The goal is an electron affinity of 3.81 eV, within 0.02 eV, found among 8 films that contain aluminium. The electron affinity of each candidate is calculated in turn with r2SCAN+D3(BJ) in GPAW. Before the calculations, each structure was relaxed with r2SCAN. Here is the band gap of each candidate, from earlier calculations.

| candidate | crystal structure | film | band gap (eV) |
|---|---|---|---|
| AlGaPN(11-20) | P3m1 | 8.7 Å | 1.099 |
| AlGa4As5(010) | Cm | 4.0 Å | 2.008 |
| AlGa2SbAs2(100) | I-4m2 | 8.2 Å | 1.046 |
| AlGaInP3(010) | Cm | 5.9 Å | 0.911 |
| AlGa2As2P(010) | Imm2 | 7.9 Å | 1.414 |
| AlP(10-10) | wurtzite | 6.7 Å | 2.189 |
| AlIn2As3(100) | I-4m2 | 10.5 Å | 1.090 |
| Al3As2P(11-20) | P3m1 | 4.0 Å | 2.458 |

The choice is guided by earlier results for films that contain aluminium. There, crystals with a larger band gap mostly had a smaller electron affinity.

1. Candidate one is AlGaInP3(010), which gives 4.80 eV.
2. The result is too high. We move to Al3As2P(11-20), whose band gap is larger at 2.458 eV, and get 3.62 eV.
3. The linear estimate is a band gap of about 2.209 eV. AlP(10-10), whose band gap is 2.189 eV, comes nearest and gives 3.81 eV.

This is the one. No further candidates are needed.